Search over biaxial strain in the (11-20) plane for the target maximum zone-centre phonon frequency without LO shift of ScAuSe2 (P3m1)

The goal is the biaxial strain in the (11-20) plane that brings the maximum zone-centre phonon frequency without LO shift of ScAuSe2 (P3m1) to 277.72 cm⁻¹, with a tolerance of 0.60 cm⁻¹. The runs use PBEsol in GPAW 26.7.0. Our setup supports runs at -1.2, 0, +1.2 and +2.4 % only.

At 0 %, the first calculation yields 273.75 cm⁻¹. The value lies below the target. A single run gives no direction, so we try +2.4 % next and obtain 281.02 cm⁻¹. A straight line through the two latest results meets the target near +1.3 %, so the next run uses +1.2 % and returns 277.47 cm⁻¹. This value falls within the tolerance, and the search concludes.